**Determination of the pressure at which CsGaSeO (Pmm2) attains a specified density**

This entry documents a search for the pressure at which CsGaSeO (Pmm2) attains a density of 4.719 g/cm³ (tolerance 0.008 g/cm³), using MACE-MPA-0 in MACE. The search is restricted to the computed settings, namely 0, 0.5, 1 and 1.5 GPa.

The search begins at 1 GPa, where the result is 4.835 g/cm³. As pressure raises the density, and the value obtained so far was too high, the search continued with 0 GPa. The result was 4.719 g/cm³. The search therefore ends, having required two runs in total.